### Finding the right biaxial strain in the (100) plane for a chosen minimum direct gap in BaSi6N8 (Imm2)

The aim is to find the biaxial strain in the (100) plane that gives BaSi6N8 (Imm2) a minimum direct gap of 4.11 eV, within 0.01 eV. This is worked out with a series of calculations using r2SCAN in VASP 6.6.1. Runs are possible at -1, -0.5, 0, +0.5 and +1 %, and at no other settings.

To begin with, a run at -1 % gives 4.20 eV.

The opening run sat at one end of the range of settings, and its value was too high. With only one direction left to explore, we move to 0 %, which produces 4.18 eV.

That was a step the right way, but not a big enough one. At +0.5 %, further along, the result is 4.15 eV.

Drawing a straight line through the last two results puts the target near +1.17 %. We take +1 %, the closest setting on offer, and get 4.11 eV.

This meets the target of 4.11 eV within the tolerance, so no further runs are needed. In all, the search took four runs.